The aim is to find the biaxial strain in the plane normal to [111] for which SrTiO3 (cubic perovskite) has a volume per atom of 12.33 Å³, to within 0.02 Å³. Calculations with PBE, carried out in the unnamed plane-wave code, serve this purpose. Results can be obtained at 0, +0.5, +1, +1.5, +2 and +2.5 %, and at no other settings.

The search begins at 0 %, where the result is 12.20 Å³. It is known that stretching a crystal usually gives it more volume. As the value at this stage is too low, the search proceeds to +1 %, which gives 12.37 Å³.

Since the runs at 0 % and +1 % enclose the target, a setting between them, +0.5 %, is chosen next. It yields 12.28 Å³. Between the neighbouring settings +0.5 % and +1 % the computed value passes through the target of 12.33 Å³, but neither calculation comes within the tolerance. The best available result is that of +1 %, at 12.37 Å³, while a linear estimate between the two places the target near +0.78 %.